Finding the strain along the line at right angles to a shortest lattice vector under uniaxial stress that gives WMoO6 (single layer) a desired mean nearest-neighbour distance

At which strain along the line at right angles to a shortest lattice vector under uniaxial stress does the mean nearest-neighbour distance of WMoO6 (single layer) come to 1.7825 Å, within a tolerance of 0.0005 Å? To answer this, a series of PBE calculations was run in VASP. Calculations are available only at -2, -1, 0, +1 and +2 %, so the answer can be given only in terms of these settings.

A first calculation at 0 % gives a value of 1.7859 Å. This value is above the target, and to find out which way to proceed a second run is made at +1 %, which gives 1.7839 Å.

A straight line through the last two runs reaches the target at about +1.7 %. The nearest available setting is +2 %, which gives 1.7824 Å. This falls within the tolerance around the target of 1.7825 Å, so the search closes after three runs.